# Reaching a set in-plane stress in WMoO6 (P4cc) by changing the biaxial strain in the (001) plane

The question is at which biaxial strain in the (001) plane the in-plane stress of WMoO6 (P4cc) reaches 0.7 GPa, within 0.2 GPa. We answer it with PBEsol calculations in Quantum ESPRESSO. The settings we can actually compute are -1, -0.5, +0.5 and +1 %, and no others.

The first run, at -0.5 %, gives -0.8 GPa.

We are too low at the moment. We know that more stretching needs more tensile stress. That points to +0.5 %, which gives 0.7 GPa. That is within the tolerance, so the search stops here.